Exercise: finding a target work function among films with (010) faces that contain ruthenium

In this exercise, the work function of 13 films with (010) faces that contain ruthenium is calculated one candidate at a time, using PBEsol in the unnamed code, until one comes within 0.040 eV of 4.854 eV. For each candidate the mean nearest-neighbour distance is known from earlier work, and the values are shown below.

```
candidate	crystal structure	film	mean nearest-neighbour distance (Å)
Ru2W2SeO7(010)	–	14 Å, Se at the surface	2.00
RuWO4(010)	Cmmm	13.7 Å	1.94
RuPSe(010)	P2_1/c	8.9 Å	2.31
TiRuO4(010)	–	13 Å, O at the surface	1.90
CoNiRu(010)	P2_1/m	6.4 Å	2.40
FeCoRu(010)	–	8 Å, Ru at the surface	2.40
TiTaNb2Ru4(010)	–	12 Å, Ti at the surface	2.61
RuTeSe(010)	Pmn2_1	6.2 Å	2.43
Al2Ru(010)	Fddd	10.0 Å	2.55
TaNb3Ru4(010)	Cmmm	17.8 Å	2.63
Ti2Ru2SO7(010)	–	13 Å, S at the surface	1.93
Al3CoRhRu(010)	Amm2	6.2 Å	2.49
CoNi2RuSi4(010)	–	12 Å, Ru at the surface	2.26
```

Among films with (010) faces that contain ruthenium, a larger mean nearest-neighbour distance has mostly gone with a smaller work function in earlier results. This helps us decide which candidate to try. The search begins with FeCoRu(010), for which the result is 5.085 eV. The result is above the target, so we move to a crystal with a larger mean nearest-neighbour distance. We choose Al2Ru(010) (2.55 Å), which gives 4.822 eV. This is the crystal we were looking for, so the search stops here.